### Crystals that contain oxygen screened by band gap

Calculations with PBE+D3 in CP2K 2026.2 are used to find which of 15 crystals that contain oxygen has a band gap of 3.0 eV. Candidates are taken one by one, and a deviation of up to 0.2 eV is accepted. The structures were relaxed with a different method, PBE, before these calculations.

The table below gives the mean atomic mass of each candidate, known in advance.

| candidate | mean atomic mass (u) |
|---|---|
| SrSnO3 (Pnma) | 50.87 |
| Mg3Cd2O5 (Immm) | 37.77 |
| ZnSiO3 (R32) | 28.29 |
| Zn2Al2GaInO8 (C2/m) | 35.52 |
| LuAl3O6 (R3) | 35.19 |
| SnSiO4 (Pmn2_1) | 35.13 |
| CdSnO3 (R-3) | 55.82 |
| Al3GaO6 (R3) | 24.67 |
| Mg2ZnCdO4 (P4mm) | 36.30 |
| LaLuO3 (P3m1) | 72.38 |
| Si2As2O (I4/mmm) | 44.40 |
| Mg10ZnCdO12 (P-1) | 25.53 |
| MgZn3O4 (Amm2) | 35.56 |
| SiO2 (P3_221) | 20.03 |
| Li16Sb2N8O (R-3) | 17.87 |

The search relies on a trend seen in earlier results for crystals that contain oxygen. Those with a higher mean atomic mass mostly have a smaller band gap.

First comes SiO2, with a band gap of 5.6 eV. Since the value is too high, Si2As2O is chosen next for its higher mean atomic mass, 44.40 u. It gives 0.0 eV. A straight line through the last two results reaches the target at a mean atomic mass near 31.34 u. Next is ZnSiO3, closest at 28.29 u, which gives 2.9 eV. This crystal meets the target, which ends the search after three runs.